### Setting the mean nearest-neighbour distance of ZrTiW2Si4 (Pm) by variation of shear strain between [010] and [001]

At which shear strain between [010] and [001] does the mean nearest-neighbour distance of ZrTiW2Si4 (Pm) reach 2.505 Å, within 0.001 Å? This is determined by calculations with PBEsol in VASP. No settings other than 0, +1.5, +3 and +4.5 % can be run.

At 0 %, 2.513 Å is obtained.

With the first value too high and the first setting already at the edge of the range, all remaining candidates lie on one side. The run at +3 % followed, giving 2.505 Å.

This falls within the tolerance, so no further settings were tried.